For NaLaTi2O6 (P4/mmm), the pressure is varied until the change in volume per atom comes to −2.763 % within 0.200 %. Method: SevenNet-0, program: SevenNet 0.13.0. No settings other than 2.5, 5, 7.5 and 10 GPa can be run.

The search begins at 7.5 GPa, which gives −3.921 %.

The value is below the target. A second run at 2.5 GPa is made to find the direction and gives −1.394 %.

By a straight line through the two latest results, the target lies at about 5.2 GPa. The run at 5 GPa, nearest to it, gives −2.700 %.

This meets the target of −2.763 % within the tolerance. No further runs were made.